Which of 14 crystals of three elements has a maximum zone-centre phonon frequency without LO shift of 212.35 cm⁻¹ within 30.00 cm⁻¹? The maximum zone-centre phonon frequency without LO shift is calculated with PET-OMAD-S in UPET 0.3.1, one candidate at a time.

Earlier calculations give the following values of mean nearest-neighbour distance for the candidates.

```
candidate,structure,mean nearest-neighbour distance (Å)
TiTa5C6,P-3m1,2.20
In2PdPt,C2/m,2.78
TiNiSi,Pnma,2.38
Hf5Al2C3,R-3m,2.39
Al2SbP,P-4m2,2.47
Hf5C2N3,R-3m,2.26
InCuTe2,I-42d,2.62
In2Cu3Ag,Amm2,2.66
Al8Cu3Ir,C222,2.53
ZrMoSi4,Cmme,2.61
LaAlGe,P-6m2,2.75
Cd4TeSe3,P-43m,2.66
Sc2PC2,I4/mmm,1.92
Ta2Pb3O8,C2,2.00
```

Earlier results for crystals of three elements show that those with a larger mean nearest-neighbour distance mostly have a lower maximum zone-centre phonon frequency without LO shift, which guides the choice.

The first candidate, Al2SbP, gives 385.79 cm⁻¹.

The value exceeds the target, so In2Cu3Ag, with a larger mean nearest-neighbour distance of 2.66 Å, comes next and gives 189.04 cm⁻¹.

This result is within tolerance of the target, so this is the crystal sought.